For CaSbCN (R3m), we search for the pressure that gives a density of 3.457 g/cm³, with a tolerance of 0.009 g/cm³. The calculations use PBEsol in the unnamed code. Calculations are limited to this set: 0, 0.5, 1 and 1.5 GPa.

Our starting point is 1.5 GPa, with a result of 3.635 g/cm³. It helps to remember that pressure raises the density. Our value is too high, so 1 GPa is the next setting on the right side, and it gives 3.582 g/cm³. Fitting a straight line to the last two points gives about -0.18 GPa. The closest setting we can use is 0 GPa, with a result of 3.456 g/cm³. The result lies within the tolerance, which completes the search.